# The minimum direct gap of crystals of space group Imm2 and a search for a target value

There are 14 crystals of space group Imm2 to choose from, and the one wanted has a minimum direct gap of 0.765 eV, to within 0.070 eV. Its minimum direct gap is found by calculations with HSE06 in the unnamed plane-wave code, done for one candidate after another. A separate method, r2SCAN, was used to relax the crystal structures before these calculations were made.

Each candidate's mean atomic mass is known in advance and appears in the table below.

<table>
<tr><th>candidate</th><th>mean atomic mass (u)</th></tr>
<tr><td>Zn2CdO3</td><td>48.5</td></tr>
<tr><td>GaIn4As2P3</td><td>77.2</td></tr>
<tr><td>Sc2Al2Ga2InN7</td><td>35.4</td></tr>
<tr><td>MgHg2S3</td><td>86.9</td></tr>
<tr><td>AlGa2Sb2As</td><td>80.8</td></tr>
<tr><td>Al2Ga2InAs5</td><td>68.3</td></tr>
<tr><td>Lu2Sc2Ga2InN7</td><td>56.6</td></tr>
<tr><td>ZnSiO3</td><td>28.3</td></tr>
<tr><td>ZnHg2TeS2</td><td>109.7</td></tr>
<tr><td>Sc2GeTe3Se</td><td>89.2</td></tr>
<tr><td>Sc2GeTe2Se2</td><td>82.2</td></tr>
<tr><td>Al3SbAsP</td><td>51.4</td></tr>
<tr><td>Mg5Hg2Te6Se</td><td>97.7</td></tr>
<tr><td>Zn5TeSe3S</td><td>72.3</td></tr>
</table>

For crystals of space group Imm2, previous calculations suggest that a higher mean atomic mass usually goes together with a smaller value of the minimum direct gap. The search made use of this trend. Starting with Sc2Al2Ga2InN7, the minimum direct gap comes out as 2.746 eV. The value is too high. The next choice is therefore Sc2GeTe2Se2, which has a higher mean atomic mass of 82.2 u, and its result is 1.068 eV. A linear estimate points to a mean atomic mass of about 90.7 u. Among the remaining crystals, Sc2GeTe3Se is closest (89.2 u). For it, 0.932 eV is found. A straight line through the two latest results points to a mean atomic mass near 97.8 u. The remaining candidate closest to this is Mg5Hg2Te6Se (97.7 u). The calculation yields 1.985 eV. The result for Mg5Hg2Te6Se does not follow the rule of thumb and lies further from the target. This means that other things besides the mean atomic mass play a part, and the search goes on. Since the result is above the target, a crystal with a higher mean atomic mass is chosen next. This is ZnHg2TeS2, whose mean atomic mass is 109.7 u, and it gives 0.727 eV. This is within the tolerance of the target, so this crystal is the one that was looked for.